The aim was to find the biaxial strain in the (0001) plane that brings the density of AlBi3O6 (R3) to 8.288 g/cm³, within 0.020 g/cm³. The calculations used PBE in VASP 6.6.1. Only the settings -3, -1.5, 0, +1.5 and +3 % can be computed.

We started at 0 % and obtained 8.513 g/cm³. So far the result is too high. It is known that stretching a crystal usually lowers its density. The search therefore moves to +1.5 %. There the value is 8.405 g/cm³. Drawing a straight line through the last two results gives about +3.1 % for the target. The closest setting available, +3 %, gave 8.280 g/cm³. This lies within the tolerance of the target value. No further runs are needed.